Goal: find the biaxial strain in the (0001) plane at which SiSn7 (P3m1) has a density of 5.297 g/cm³ (±0.007 g/cm³). All runs used SevenNet-0 in SevenNet. Runs are only available at -1.5, -0.75, 0, +0.75 and +1.5 %.

The first run, at 0 %, gives 5.219 g/cm³. So far the result is too low. Because stretching a crystal usually lowers its density, the setting moves to -0.75 %, which gives 5.256 g/cm³.

A linear estimate from the last two runs points to about -1.58 %, so I ran the nearest setting, -1.5 %: 5.293 g/cm³. That meets the target of 5.297 g/cm³ within the tolerance, so no further runs are needed.